We searched for the share of Sr replaced by Ba that gave Sr (fcc) a density of 2.99 g/cm³, within 0.04 g/cm³. The calculations used r2SCAN in VASP. Runs were possible only at 0, 37.5, 50, 87.5 and 100 %.

We started at 87.5 %. The result was 3.32 g/cm³.

That was too high. One run did not show which way to go, so we tried 37.5 %. It gave 2.92 g/cm³.

We drew a straight line through the last two results. It hit the target near 46 %. We ran the closest setting, 50 %, and got 3.01 g/cm³.

That met the tolerance. The search was over after three runs.